This search concerns NaPN2 (I-42d) and its mean nearest-neighbour distance. The target is 1.8258 Å, with a tolerance of 0.0009 Å. The setting to vary is the biaxial strain in the (001) plane, and the runs use PBEsol in VASP. Calculations are available only at -2.4, -1.6, -0.8 and 0 %.

We begin with a run at 0 %. This gives 1.8328 Å. At this point the value is too high. The relevant fact is that stretching a crystal usually moves its atoms apart. This points to −1.6 % as the next setting. The run gives 1.8202 Å. Drawing a straight line through the last two results gives about −0.89 % for the target. The nearest setting available is −0.8 %. It yields 1.8264 Å. This is within the tolerance of the target. The search stops here.